One candidate at a time, the Fermi velocity is calculated with revPBE in VASP 6.6.1 until one of 12 crystals that contain titanium gives 5.62 ×10⁵ m/s within 0.07 ×10⁵ m/s. Earlier calculations give the following volume per atom for the candidates.

<table>
<tr><th>candidate</th><th>volume per atom (Å³)</th></tr>
<tr><td>TiC (rock salt)</td><td>10.33</td></tr>
<tr><td>TiCo2Mo (Heusler)</td><td>13.68</td></tr>
<tr><td>TiMn2Mo (Heusler)</td><td>13.30</td></tr>
<tr><td>TiAgS2 (R3m)</td><td>18.30</td></tr>
<tr><td>TiSi (Cmmm)</td><td>14.82</td></tr>
<tr><td>TiSnC2 (R-3m)</td><td>12.11</td></tr>
<tr><td>TiRe2Mo (Heusler)</td><td>15.38</td></tr>
<tr><td>TiTa (Cmmm)</td><td>17.97</td></tr>
<tr><td>TiCr2Mo (Heusler)</td><td>13.84</td></tr>
<tr><td>TiMo (CsCl type)</td><td>16.09</td></tr>
<tr><td>Ti3Sn (Cu3Au type)</td><td>18.42</td></tr>
<tr><td>Ti2Pd (I4/mmm)</td><td>16.49</td></tr>
</table>

Guide for the search: in crystals that contain titanium, earlier results pair a larger volume per atom mostly with a lower Fermi velocity.

1. For TiSnC2, calculated first, the result is 4.95 ×10⁵ m/s.
2. A smaller volume per atom should raise the result. Candidate TiC (10.33 Å³) gives 5.67 ×10⁵ m/s.

This crystal is the one sought. Search complete.